We want the band gap of Li3AsO4 (Pmn2_1) to be 4.730 eV, within 0.004 eV, and vary the biaxial strain in the (001) plane to get there. The calculations use r2SCAN+D4 in VASP. These values rest on structures relaxed earlier with PBE. Only the following settings can be run: 0, +0.5, +1 and +1.5 %.

The first run, at 0 %, gives 4.782 eV. Next run: +0.5 %, which gives 4.756 eV. It was chosen because the first run used a setting at one end of the range and gave too high a value, so all remaining candidates lie on one side. From the last two results, a straight line meets the target at roughly +1.00 %. The run at +1 %, the closest available, gives 4.729 eV. With this, the target 4.730 eV is met within the tolerance. The search is complete.